Among 8 crystals of two elements, we look for one whose mean nearest-neighbour distance is 2.75 Å, to within 0.04 Å. Each candidate is calculated in turn with PBE, using VASP. What we know in advance is the mean atomic mass of each candidate, shown in the table below.

```
candidate	structure	mean atomic mass (u)
Ni5B	I4/mmm	50.71
CoIr	P-3m1	125.58
AlCd	R-3m	69.70
CoW3	Cu3Au type	152.61
Al7Cu	R-3m	31.55
PdBi	CsCl type	157.70
FeAs	Pnma	65.38
SiO2	C222_1	20.03
```

In earlier results for crystals of two elements, the crystals whose mean atomic mass is higher mostly have a mean nearest-neighbour distance that is larger. This trend guides the choice.

1. We begin with FeAs and obtain 2.34 Å.
2. The result lies below the target. We therefore turn to a crystal with a higher mean atomic mass, namely CoIr (125.58 u), and obtain 2.55 Å.
3. Too low. Following the rule of thumb, we choose CoW3, whose mean atomic mass of 152.61 u is higher, and find 2.76 Å.

Since the result is within the tolerance, the search has found its crystal.